**The density of HfTiW2O8 (Pm) as a function of strain along [010] under uniaxial stress**

For HfTiW2O8 (Pm), the density depends on the strain along [010] under uniaxial stress. We look for the setting that gives 8.86 g/cm³, within 0.01 g/cm³, using PBEsol in VASP 6.6.1. The available settings are limited to -3, -2, -1 and 0 %. Other settings cannot be computed.

The first run, at -2 %, gives 8.93 g/cm³. Here the result is too high. Since stretching a crystal usually lowers its density, we can tell where to look rather than guess. The next run uses 0 %, and it yields 8.86 g/cm³. We are now within the tolerance, and the search is complete.